# Candidates from crystals of space group Cm for a required formation energy

Candidates: 11 crystals of space group Cm. Wanted: a formation energy of -1.66 eV/atom, allowing 0.09 eV/atom. Each is calculated in turn with SevenNet-0 in SevenNet. Table of mean nearest-neighbour distances for the candidates, taken from earlier calculations:

```
candidate        mean nearest-neighbour distance (Å)
GaIn3AsP3                                       2.50
Zn2Ga2CdGeO8                                    1.97
Zn5Se2S3                                        2.39
CsRbNa2H4O4                                     1.50
Al2SiGeO7                                       1.71
Mg3Zn3Cd2O8                                     2.02
Y3Sc2AlN6                                       2.23
Ba2SrTi3O9                                      2.06
Sc2Nb2AgAu                                      2.93
In4Ni3Cu2Ag2Pd5                                 2.72
TiTaNbAl9                                       2.70
```

In earlier results for crystals of space group Cm, a higher formation energy was mostly found together with a larger mean nearest-neighbour distance. This steers the choice.

1. For Ba2SrTi3O9, taken first, the calculated formation energy is -3.15 eV/atom.
2. The value is too low, so the next pick has a larger mean nearest-neighbour distance. TiTaNbAl9, with 2.70 Å, gives -0.38 eV/atom.
3. Linear estimate from the last two results: target near a mean nearest-neighbour distance of 2.40 Å. Closest remaining candidate is Zn5Se2S3 (2.39 Å). Result: -0.77 eV/atom.
4. Since the last result is too high, tried Y3Sc2AlN6 (a smaller mean nearest-neighbour distance, 2.23 Å) and got -1.62 eV/atom.

Match found: this is the crystal that was looked for. Search closed.